The target is a band gap of 0.6 eV, within 0.1 eV, among 13 crystals that contain zirconium. We evaluate the candidates singly with PBEsol in CP2K. We take the crystal structures as relaxed with r2SCAN and do not relax them again.

The known mean atomic mass of all candidates appears in the table below.

```
candidate            mean atomic mass (u)
ZrPtSn2S8 (C2/m)                       65
ZrAl3 (I4/mmm)                         43
KYZr2O6 (Amm2)                         41
Zr2NiPtSi4 (Pm)                        69
ZrRuSi (Pnma)                          73
ZrSnPb2O6 (P4/mmm)                     72
KLaZrSnO6 (P-42_1m)                    48
ZrHf2TiN4 (C2/m)                       69
ZrHf2TiO8 (C222)                       52
BaSrZr2O6 (Fm-3m)                      50
Zr2HfSiO8 (Amm2)                       43
ZrHf3Se8 (P2/m)                       105
Lu2Zr2O7 (Fd-3m)                       59
```

The search draws on earlier results for crystals that contain zirconium, in which the band gap is mostly smaller where the mean atomic mass is higher.

Our first calculation, on Zr2HfSiO8, returns 3.5 eV.

The result exceeds the target. We therefore pick ZrRuSi, whose mean atomic mass is higher at 73 u, and obtain 0.0 eV.

The result falls short of the target. We therefore pick ZrPtSn2S8, whose mean atomic mass is lower at 65 u, and obtain 0.6 eV.

The search therefore ends with this crystal after three runs.